From a set of 12 crystals that contain lutetium, a crystal with a maximum zone-centre phonon frequency without LO shift of 587 cm⁻¹, allowing a deviation of 30 cm⁻¹, is to be found. Each candidate is calculated individually in UPET at the PET-MAD-S 1.6 level. Earlier calculations provide the volume per atom for each candidate. These values are collected below.

```
candidate,volume per atom (Å³)
LuZnAgP2 (P3m1),18.6
Lu2O3 (Ia-3),13.8
LuYAgOs (F-43m),20.7
Sr2LuVO6 (P4/mmm),13.1
LuBi (rock salt),29.5
Lu4AlGaIn4N10 (Pm),12.0
LuNb4AgO12 (P-1),17.3
LuAu (CsCl type),21.3
LuRu3Si2 (P6/mmm),15.5
Lu6ZnGeC2 (P4/mmm),20.2
LuAl2GaS6 (R3),19.1
Lu6ZnPbC2 (P4/mmm),20.9
```

Among crystals that contain lutetium, earlier results show that the maximum zone-centre phonon frequency without LO shift is mostly lower where the volume per atom is larger. The candidates are chosen with this in mind.

1. A first calculation is made for LuYAgOs, yielding 167 cm⁻¹.
2. This result is below the target, so a crystal with a smaller volume per atom is taken next: Sr2LuVO6, whose volume per atom is 13.1 Å³. It gives 786 cm⁻¹.
3. A linear estimate from the last two results places the target near a volume per atom of 15.5 Å³. The closest remaining candidate is LuRu3Si2, at 15.5 Å³, which yields 440 cm⁻¹.
4. From the last two results, a linear estimate points to a volume per atom of roughly 14.5 Å³. Among those left, Lu2O3 is closest with 13.8 Å³. It returns 594 cm⁻¹.

The target is thereby met within the tolerance, and this crystal is taken as the one looked for.